The goal was to find, among 12 films that contain cadmium, a crystal with a surface energy of 1.002 J/m², give or take 0.030 J/m². Candidates were calculated one by one with LDA in Quantum ESPRESSO. Previous calculations supplied the starting point, namely the mean nearest-neighbour distance of each candidate, listed here.

| candidate | crystal structure | film | mean nearest-neighbour distance (Å) |
|---|---|---|---|
| Mg2CdO3(10-10) | P-3m1 | 5.3 Å | 1.94 |
| MgZn3CdS5(11-20) | R3m | 7.7 Å | 2.28 |
| CdSnO3(0001) | R-3 | 4.9 Å | 2.06 |
| CdTe(110) | zinc blende | 6.8 Å | 2.74 |
| SrMgScCd(110) | P4mm | 5.2 Å | 2.92 |
| Cd5Te4S(11-20) | R3m | 4.5 Å | 2.63 |
| ZnCdSe2(11-20) | R3m | 8.1 Å | 2.43 |
| CdHgSeS(11-20) | R3m | 4.2 Å | 2.47 |
| MnCdTe2(11-20) | P-3m1 | 4.1 Å | 2.79 |
| Cd2SeS(100) | Pmn2_1 | 4.2 Å | 2.45 |
| ZnCd2Te2S(010) | Imm2 | 8.6 Å | 2.54 |
| Cd2TeSe(11-20) | P3m1 | 6.6 Å | 2.61 |

Among films that contain cadmium, a larger mean nearest-neighbour distance had mostly gone together with a lower surface energy in earlier results. The search made use of this.

First came Mg2CdO3(10-10), and its surface energy turned out to be 2.507 J/m².

That was too high, so the next candidate had a larger mean nearest-neighbour distance: MnCdTe2(11-20), with 2.79 Å. It gave 0.254 J/m².

Fitting a straight line to the two latest results gave a mean nearest-neighbour distance of about 2.51 Å. The nearest remaining candidate, ZnCd2Te2S(010) with 2.54 Å, yielded 0.397 J/m².

With the result too low, the next pick was MgZn3CdS5(11-20), whose mean nearest-neighbour distance was smaller at 2.28 Å. It gave 0.570 J/m².

That was too low, so the next candidate had a smaller mean nearest-neighbour distance: CdSnO3(0001), with 2.06 Å. It gave 0.727 J/m².

Here the trail went cold. The wanted crystal, going by the results and the rule that had shaped the search, needed a mean nearest-neighbour distance between 1.94 Å and 2.06 Å. Every candidate still waiting to be tried fell outside those bounds. Of all the crystals computed, CdSnO3(0001)'s value of 0.727 J/m² had been the closest.